### Screening crystals that contain oxygen by their band gap

Which of 9 crystals that contain oxygen has a band gap of 5.7 eV, within 0.2 eV? To find out, we calculate the band gap with r2SCAN+rVV10 in the unnamed code, one candidate at a time.

We begin with what earlier calculations tell us: the volume per atom of every candidate, shown in the table below.

\begin{tabular}{lrr}
\hline
candidate & structure & volume per atom (Å³) \\
\hline
SrO & zinc blende & 21.55 \\
SnO & Cmce & 17.67 \\
TiO2 & I4\_1/amd & 11.32 \\
Zr3O & P6\_322 & 17.81 \\
MgO & rock salt & 9.23 \\
Mg3PbO4 & Pm & 13.73 \\
SnO & P4/nmm & 17.14 \\
SiO2 & CdI2 type & 9.35 \\
Ga2O3 & C2/m & 10.42 \\
\hline
\end{tabular}

Earlier results for crystals that contain oxygen show that those with a larger volume per atom mostly have a smaller band gap. We used this to guide our choice of candidates. We start with Ga2O3. Its band gap is 3.1 eV. That lies below the target, so we move to MgO, which has a smaller volume per atom of 9.23 Å³. The calculation gives 5.7 eV. The calculation for MgO gives 5.7 eV, which meets the target. We needed two runs in all.